# Dependence of the minimum direct gap of SiO2 (P3_121) on the biaxial strain in the (0001) plane

A search was made for the biaxial strain in the (0001) plane at which the minimum direct gap of SiO2 (P3_121) equals 5.956 eV to within 0.005 eV, using PBEsol as implemented in VASP. Only the settings -1, 0, +1 and +2 % can be examined, as the runs are restricted to these values.

Starting at -1 %, the calculation gives 6.023 eV. With the first run placed at one end of the range of settings and its result too high, the remaining candidates all lay on one side, and the following run, at 0 %, gave 5.991 eV. Drawing a straight line through the last two points suggests a setting of about +1.1 %. The calculation at +1 %, the nearest possible value, gives 5.958 eV. This lies within the tolerance, and the search ended there.

The runs described above are listed in the following table in the order in which they were carried out.

| strain (%) | minimum direct gap (eV) |
|---|---|
| -1 | 6.023 |
| 0 | 5.991 |
| 1 | 5.958 |